Among 14 crystals that contain titanium, I look for a volume per atom of 13.9 Å³ within 0.2 Å³. Each candidate is calculated in turn with PBEsol in VASP. The following table lists the mean atomic mass of all candidates, which is known beforehand.

```
candidate            mean atomic mass (u)
TiW4 (Fmmm)                           157
ZrTi2VSi8 (Pmm2)                       39
Ca3Ti2SnO9 (P4/mmm)                    32
TiAl8Au3 (C222)                        71
HfTi2N3 (C2/m)                         53
HfTi2SiC4 (P3m1)                       44
Hf2Ti2C3N (R-3m)                       63
TiVC2 (P-4m2)                          31
ZrTi3O8 (I-42m)                        30
TiTaMo4 (Cmmm)                        102
SrTi2SnO6 (P4/mmm)                     40
TiGe2SnO8 (Cmm2)                       37
Hf3TiS4 (Fmm2)                         89
TiPb2O4 (I4/mmm)                       75
```

I guide the selection by a trend seen in earlier results for crystals that contain titanium: a higher mean atomic mass mostly comes with a larger volume per atom.

I start with Ca3Ti2SnO9, whose volume per atom comes out as 11.9 Å³. Since the value is too low, the next candidate should have a higher mean atomic mass. I take Hf2Ti2C3N (63 u), which yields 10.9 Å³. The value for Hf2Ti2C3N runs against the expected trend, so I cannot rely on the mean atomic mass alone. With the result below the target, I move to Hf3TiS4, whose mean atomic mass of 89 u is higher. The calculation gives 16.1 Å³. The last two results, joined by a straight line, place the target at a mean atomic mass of roughly 78 u. I take TiPb2O4, whose mean atomic mass of 75 u is closest, and obtain 13.8 Å³. I therefore take this crystal as the one I was looking for, since its result meets the target within the tolerance. In total I made four runs.